We look for a crystal with a static permittivity of 10.9, within 0.4, among 13 crystals of three elements. Each candidate is calculated separately with PBEsol, using VASP.

The table below gives the band gap of each candidate, taken from earlier calculations.

| candidate | band gap (eV) |
|---|---|
| MgGa2Te4 (I-4) | 1.3 |
| CaHgF4 (P4/mmm) | 2.4 |
| Al3AsP2 (Cc) | 1.4 |
| Cs3AlF6 (Fm-3m) | 6.5 |
| ZrCdO3 (R32) | 2.4 |
| LiBiF6 (R-3) | 2.9 |
| CsHgF3 (cubic perovskite) | 0.5 |
| CsAg2I3 (Cmcm) | 2.2 |
| Al2GaAs3 (Imm2) | 1.3 |
| MgSO4 (I-4) | 5.7 |
| LiHS (Pmc2_1) | 3.3 |
| Na2SO4 (Fddd) | 5.1 |
| HfSn3O8 (C222) | 2.4 |

The search is guided by a trend seen in earlier results for crystals of three elements, where a larger band gap mostly comes with a lower static permittivity.

The search starts with CaHgF4. Its calculated static permittivity is 9.4. As the result falls short of the target, we turn to a crystal with a smaller band gap, namely CsAg2I3 (2.2 eV), which yields 8.1. The calculation for CsAg2I3 did not follow the rule of thumb, as its result lies further from the target. The band gap is thus only a rough guide, and the search proceeds. To raise the value toward the target, we move to a smaller band gap with MgGa2Te4, whose band gap is 1.3 eV. Its result is 12.0. A straight line through the last two results puts the target at a band gap of about 1.6 eV. Of the crystals left, Al3AsP2 comes nearest (1.4 eV), and it gives 10.9. This crystal meets the requirement, and the search is complete after four runs.